At which strain along [100] under uniaxial stress does the mean nearest-neighbour distance of KCoF3 (P4/mmm) come to 2.157 Å, to within 0.001 Å? This question is addressed through PBEsol calculations carried out in GPAW. Runs are possible at -3, -2, -1 and 0 % and at no other settings.

The initial run was made at 0 % and produced 2.177 Å.

The value obtained so far is too high. Since stretching a crystal usually moves its atoms apart, the next run was made at -2 %, which gives 2.164 Å.

On a straight-line estimate through the last two results, the target lies at about -3.1 %. The next run was therefore made at -3 %, the nearest possible setting, and gave 2.157 Å.

The result is within the tolerance, so no further runs are required.